The task: find the share of Pb replaced by Ge at which PbO2 (rutile) has a volume per atom of 14.606 Å³, give or take 0.200 Å³. Calculations with PBE, run in GPAW 26.7.0, will answer it. Keep in mind that runs can only be done at the following settings: 0, 25, 50, 75 and 100 %.

To begin, a run at 100 % yields 9.776 Å³. At this point the search has one direction open: the first run used an end setting and its value was too low. So 50 % is next, and it gives 12.196 Å³. A straight line through the last two runs reaches the target at about 0 %. The nearest available setting is 0 %, which gives 14.658 Å³. Since this lies within the tolerance, no further runs are needed.